**Search among crystals of space group P3m1 for a set lattice parameter a**

Which of 9 crystals of space group P3m1 has a lattice parameter a of 3.9435 Å, within 0.0300 Å? We calculate the lattice parameter a one candidate at a time with r2SCAN+D4 in the unnamed code. The known mean atomic mass of all candidates is listed in the following table.

| candidate | mean atomic mass (u) |
|---|---|
| AlSb2AsP2 | 67.90 |
| GaInSeS | 73.89 |
| In4Se3S | 91.03 |
| Ga2In2Se3S | 79.76 |
| Ga4Se3S | 68.48 |
| NaInBr4 | 76.24 |
| Al4Se3S | 47.11 |
| ZnCd5Te4Se2 | 107.98 |
| Cd5HgTe4Se2 | 119.25 |

For crystals of space group P3m1, earlier results link a higher mean atomic mass to a larger lattice parameter a in most cases. Candidates are picked with this in mind.

The first candidate is Cd5HgTe4Se2, and its lattice parameter a comes out as 4.5214 Å. The result exceeds the target. We move to a lower mean atomic mass and take Ga2In2Se3S (79.76 u), which yields 3.8406 Å. A straight line through the last two results puts the target at a mean atomic mass of about 85.73 u. Of the remaining candidates, In4Se3S comes nearest (91.03 u), and it gives 3.9904 Å. The search ends without a match. From the results so far and the rule that guided the search, the wanted crystal should have a mean atomic mass between 79.76 u and 91.03 u, but none of the untried candidates lies in that range. The closest result was that of In4Se3S, at 3.9904 Å.